Matching a wanted minimum direct gap among crystals of space group I4/mmm

Which of 9 crystals of space group I4/mmm has a minimum direct gap of 1.99 eV, within 0.09 eV? I calculated the minimum direct gap with rSCAN in VASP, one candidate at a time. The geometries were relaxed beforehand, using PBEsol.

Each candidate's mean atomic mass was available before the search:

\begin{tabular}{lr}
\hline
candidate & mean atomic mass (u) \\
\hline
CsBrF & 77 \\
Y2In3N5 & 59 \\
Y2Ga3N5 & 46 \\
Y2Sc3N5 & 38 \\
Ba3Y2O6 & 62 \\
Ba3Sc2O6 & 54 \\
Ba2MgI2Cl4 & 77 \\
Y2Sc2InN5 & 45 \\
Ba3Bi2O6 & 84 \\
\hline
\end{tabular}

Earlier results offer a useful hint for crystals of space group I4/mmm. Those with a higher mean atomic mass mostly also have a larger minimum direct gap, so I chose with that in mind.

1. I started with Ba3Y2O6, which gives 2.96 eV.
2. That is too high, so next comes a crystal with a lower mean atomic mass: Y2Ga3N5, with 46 u. It gives 0.88 eV.
3. A linear estimate points to a mean atomic mass of roughly 55 u. Among the remaining crystals, Ba3Sc2O6 is closest at 54 u, and its result is 2.33 eV.

The window I ended up with runs from 46 u to 54 u. That is where the mean atomic mass of the crystal I wanted ought to fall, given the rule I followed and the numbers from three runs. But none of the candidates I had yet to try has a mean atomic mass inside it. The closest was Ba3Sc2O6, at 2.33 eV.